# Electronic permittivity of ScInO3 (R3c) as a function of pressure

At which pressure does the electronic permittivity of ScInO3 (R3c) reach 4.80, within 0.01? Calculations with PBEsol in VASP 6.6.1 answer this question. Calculations can only be run at 0, 3, 6, 9 and 12 GPa.

At 3 GPa, the first run gives 4.77. With the value below the target and only one run so far, a second run at 9 GPa is needed. It yields 4.73. Drawing a straight line through the last two results puts the target near −1.5 GPa, so the next run is at 0 GPa. It gives 4.80. After three runs, the setting 0 GPa gives 4.80, which meets the target.